This section records a search for the biaxial strain in the (010) plane at which the in-plane stress of SrRuO3 (Imma) equals 6.5 GPa to within 0.7 GPa. All runs used PBEsol in VASP. Calculations are possible at -2, -1, +1 and +2 % only, and at no other setting.

A first calculation at +1 % gives 3.6 GPa.

So far the value is too low. Since more stretching needs more tensile stress, I moved to +2 %, which gives 6.7 GPa.

This is within the tolerance, so I ended the search here.

Interpolated between the runs, the value of exactly 6.5 GPa lies at about +1.94 %.